A target mean nearest-neighbour distance of 1.989 Å for Sc2O3 (R3m), within 0.001 Å, is approached by varying the thickness of a film with (11-20) faces, with each run computed using SevenNet-l3i5+D3(BJ) in SevenNet. The accessible settings were limited to 5.1, 6.8, 8.5 and 10.2 Å, and no intermediate values were considered.

The first run, at 10.2 Å, gives 2.008 Å. The value from the first run at an extreme setting was found to be too high, which left settings on one side only. 8.5 Å was taken next and gave 2.003 Å. The previous step brought the value closer to the target without reaching it. Continuing to 5.1 Å gives 1.979 Å. Since the target lies between the results at 5.1 Å and 8.5 Å, a run at 6.8 Å is performed next, yielding 1.989 Å. This result is within the tolerance, so the search was concluded.